On the biaxial strain in the (111) plane at which InP (zinc blende) attains a set band gap

The biaxial strain in the (111) plane is to be found at which InP (zinc blende) has a band gap of 1.49 eV, within 0.01 eV. Calculations are done with GLLB-SC in GPAW 26.7.0. Prior to these calculations, all structures had been relaxed with PBEsol. Runs can be performed at the following settings only: -0.75, 0, +0.75 and +1.5 %.

The search begins at 0 %, which gives 1.46 eV.
The result falls short of the target. To learn the direction, a second run is made at +1.5 %. It gives 1.16 eV.
The step went the wrong way, so -0.75 %, on the other side, is tried next. It gives 1.49 eV.
With 1.49 eV at -0.75 %, the target of 1.49 eV is reached. Total: three runs.